# Selecting from films that contain oxygen a crystal of given ionisation energy

Among 12 films that contain oxygen, we seek one whose ionisation energy is 5.989 eV within 0.200 eV, calculating candidates one by one with r2SCAN in VASP 6.6.1.

Earlier calculations give the mean nearest-neighbour distance of each candidate, as listed in the table below.

```
candidate,crystal structure,film,mean nearest-neighbour distance (Å)
NaMoO3F(010),P2_1/m,7.4 Å,1.90
TiO2(001),C2/m,18.8 Å,1.86
MgO(10-10),wurtzite,11.4 Å,1.93
Cs2O(11-20),R-3m,6.2 Å,2.66
Sr2PdO3(010),Immm,7.9 Å,2.17
SrGeTeO6(11-20),P312,7.6 Å,1.91
Ba2PdO3(001),Immm,13.2 Å,2.26
SrZrO2(11-20),R3m,5.5 Å,2.08
HfSnO4(110),I4_1md,7.3 Å,2.00
MgTi2O5(001),Cmcm,15.0 Å,1.86
La2SO2(11-20),P-3m1,6.0 Å,2.44
CdO(001),rock salt,18.8 Å,2.36
```

Which candidate to try is decided with reference to films that contain oxygen, for which earlier work shows that a larger mean nearest-neighbour distance is mostly accompanied by a lower ionisation energy.

For Sr2PdO3(010), the first crystal calculated, the ionisation energy is 3.392 eV. This is too low, so a crystal with a smaller mean nearest-neighbour distance is taken next: TiO2(001), whose mean nearest-neighbour distance is 1.86 Å. It gives 7.217 eV. A linear estimate places the target at a mean nearest-neighbour distance of about 1.96 Å, and the remaining candidate nearest to it is MgO(10-10), whose mean nearest-neighbour distance is 1.93 Å. Its result is 5.629 eV. On a linear estimate from the last two results, the target corresponds to a mean nearest-neighbour distance of roughly 1.91 Å. The closest remaining candidate is SrGeTeO6(11-20), at 1.91 Å, which yields 6.995 eV. The search therefore closes here. For the wanted crystal, the evidence gathered thus far and the guiding rule indicate a mean nearest-neighbour distance somewhere between 1.91 Å and 1.93 Å, and no remaining candidate has one in that interval. The nearest value obtained was 5.629 eV, for MgO(10-10).